**Adjustment of pressure to set the mean nearest-neighbour distance of TaVCo6 (P-6m2)**

The mean nearest-neighbour distance of TaVCo6 (P-6m2) was to be brought to 2.4286 Å, within 0.0020 Å, by choice of the pressure. The runs used r2SCAN in GPAW. Only the settings 0, 4, 8 and 12 GPa were available for the runs.

A first run at 0 GPa gave 2.4503 Å.

Because pressure usually brings the atoms closer together and the value so far was too high, the setting 8 GPa was tried next. It gave 2.4293 Å.

This was within the tolerance, and the search ended after two runs.